The question for Zr3NbO8 (P-4m2) is at which pressure its lattice parameter a reaches 3.566 Å, within 0.001 Å. We answer it with PBEsol calculations in VASP. The settings available for runs are 0, 1.5, 3 and 4.5 GPa, and only those.

We start at 0 GPa and get 3.573 Å. So far the result is too high. We know that pressure usually shortens the lattice parameters, so that points to 3 GPa as the next setting. It gives 3.559 Å.

The straight line through the two most recent runs hits the target around 1.5 GPa. At 1.5 GPa, the nearest available setting, we get 3.566 Å. That result is within the tolerance, which wraps up the search after three runs.